Task: find the share of Sb replaced by Bi at which the lattice parameter a of Sb2Te3 (R-3m) reached 7.6054 Å, within 0.0090 Å. Calculations were run with r2SCAN+D4 in VASP. Runs were possible only at 0, 25, 50, 75 and 100 %.

A first calculation at 75 % gave 7.5765 Å. Since the value was too low and one run gave no direction, the next run was placed at 100 %. Result: 7.6217 Å. Between the neighbouring settings 75 % and 100 % the result crossed the target, 7.6054 Å, but neither run landed within the tolerance. Best result: 100 %, giving 7.6217 Å. A straight-line estimate placed the target near 91 %.